This section searches for the biaxial strain in the (001) plane that gives TaNbN2 (Imm2) a mean nearest-neighbour distance of 2.2390 Å, within 0.0006 Å, using PBE in CP2K. The available settings are 0, +0.8, +1.6 and +2.4 %. Calculations at any other setting cannot be requested.

Our first setting is +0.8 %. The result is 2.2340 Å. The current value is too low. Since stretching a crystal usually moves its atoms apart, the next setting has to lie on the side that corrects this, which is +1.6 %. It gives 2.2366 Å.

Fitting a straight line to the last two runs places the target at about +2.34 %. We take +2.4 %, the nearest available setting, which yields 2.2392 Å. With that, the target is reached within the tolerance and the workflow stops.